Searching crystals that contain sodium for a desired formation energy

The question here is which of 14 crystals that contain sodium has a formation energy of −1.356 eV/atom to within 0.070 eV/atom. We calculate the formation energy candidate by candidate with LDA, using CP2K 2026.2. Earlier calculations give the volume per atom for every candidate, as summarised in the following table.

```
candidate	volume per atom (Å³)
Na2CdSe2 (Ibam)	24.3
NaBrF (I4/mmm)	18.0
NaGaSeS (R3m)	19.5
Na2Se (antifluorite)	24.7
Na3ScIn2S6 (C2/m)	19.9
NaBF4 (Cmcm)	11.0
Na3In2CoO6 (C2/m)	11.0
NaBiS2 (R-3m)	22.8
Na2SO4 (Fddd)	11.9
KNaZrN2 (P-4m2)	18.5
K3Na5S4 (P-43m)	25.5
Na2Mg2CS (P4mm)	17.6
NaYBi6 (P4/mmm)	28.5
NaBiO3 (R-3c)	13.1
```

In earlier results for crystals that contain sodium, candidates with a larger volume per atom mostly also had a higher formation energy, so we let the volume per atom steer the search. First in line is K3Na5S4. Its formation energy is −1.125 eV/atom. Since the value is too high, the next candidate should have a smaller volume per atom. We chose Na2CdSe2, with 24.3 Å³, and found −0.857 eV/atom. The rule of thumb fails for Na2CdSe2, whose result moved away from the target. The volume per atom is clearly not all that counts, but we keep going. Since the value is too high, the next candidate should have a smaller volume per atom. We chose Na3ScIn2S6, with 19.9 Å³, and found −1.313 eV/atom. This meets the target of −1.356 eV/atom within the tolerance, so the search ends with this crystal.